**Substitution energy across indium-doped crystals**

The aim is a substitution energy of 0.4 eV, within 0.1 eV, among 11 indium-doped crystals. Each candidate gets its own PBE calculation in VASP. Earlier calculations already give the distance to the site's neighbours of every candidate, listed below.

| candidate | crystal structure | defect | mean distance to neighbours (Å) |
|---|---|---|---|
| SiGeSn | P3m1 | In-doped, cell of 24 atoms | 2.7255 |
| VZn3 | Cu3Au type | In-doped, cell of 32 atoms | 2.7821 |
| LiPd3 | Cu3Au type | In-doped, cell of 32 atoms | 2.8046 |
| IrWO4 | Cmmm | In-doped, cell of 24 atoms | 2.1762 |
| MgSnAs2 | I-42d | In-doped, cell of 32 atoms | 2.6663 |
| Co3NiSi8 | Pm-3m | In-doped, cell of 24 atoms | 2.4703 |
| AuSn2 | Pbca | In-doped, cell of 24 atoms | 2.8792 |
| CaLu2S4 | spinel | In-doped, cell of 28 atoms | 2.6740 |
| SnSe | rock salt | In-doped, cell of 32 atoms | 3.0361 |
| Si5Ge | P3m1 | In-doped, cell of 36 atoms | 2.5486 |
| Si5GeN8 | Pm | In-doped, cell of 28 atoms | 2.0362 |

Within indium-doped crystals, earlier results mostly pair a larger distance to the site's neighbours with a lower substitution energy. The selection follows this.

First candidate: In-doped Si5GeN8, with a substitution energy of 5.9 eV.

Above target, so the next pick is In-doped AuSn2, whose distance to the site's neighbours, 2.8792 Å, is larger. Result: 0.0 eV.

The two most recent results, joined by a straight line, point to a distance to the site's neighbours of roughly 2.8220 Å. In-doped LiPd3, with 2.8046 Å, is the nearest remaining candidate, and its calculation gave -0.4 eV.

In-doped LiPd3 moves the value away from the target, contrary to the rule of thumb. The distance to the site's neighbours alone does not decide the outcome, so the search continues. With the value too low, In-doped CaLu2S4 comes next for its smaller distance to the site's neighbours of 2.6740 Å, and it gives 3.5 eV.

A linear estimate from the last two results places the target near a distance to the site's neighbours of 2.7778 Å. The closest remaining candidate is In-doped VZn3 (2.7821 Å), which gives 0.4 eV.

Found it. This crystal meets the tolerance after five runs.